### Identification among crystals of space group P-62m of a crystal with a given density of states near the Fermi level

The aim is to identify, among 11 crystals of space group P-62m, one whose density of states near the Fermi level equals 0.697 states/eV per atom within 0.040 states/eV per atom. Each candidate is calculated separately in the unnamed code using r2SCAN. The calculations start from structures that had already been relaxed at the PBEsol level.

The mean atomic mass of each candidate is already known and is listed below.

\begin{tabular}{lr}
\hline
candidate & mean atomic mass (u) \\
\hline
TiGaNi & 59 \\
Hf3As2S3 & 98 \\
Pd2Ge & 95 \\
SmCdPd & 123 \\
LaCdPd & 119 \\
NdCdPd & 121 \\
Mn2P & 47 \\
Ni6Ge2P & 59 \\
YCdPd & 103 \\
TiReSi & 87 \\
Pd2Si & 80 \\
\hline
\end{tabular}

For crystals of space group P-62m, previous results show a tendency for the density of states near the Fermi level to be higher where the mean atomic mass is higher. This is used to guide the search.

Mn2P is taken as the starting candidate, and its density of states near the Fermi level is found to be 0.633 states/eV per atom. With the value too low, TiGaNi is chosen next for its higher mean atomic mass of 59 u. The calculation returns 0.543 states/eV per atom. The calculation for TiGaNi does not follow the rule of thumb, as the result moves away from the target. Other factors besides the mean atomic mass therefore play a part, and further candidates are examined. With the value too low, Pd2Si is chosen next for its higher mean atomic mass of 80 u. The calculation returns 0.214 states/eV per atom. Contrary to expectation, Pd2Si gives a value further from the target. The mean atomic mass is evidently not the only factor, and the search proceeds. With the value too low, YCdPd is chosen next for its higher mean atomic mass of 103 u. The calculation returns 0.702 states/eV per atom. The deviation from the target is within the tolerance, which identifies this crystal as the one sought.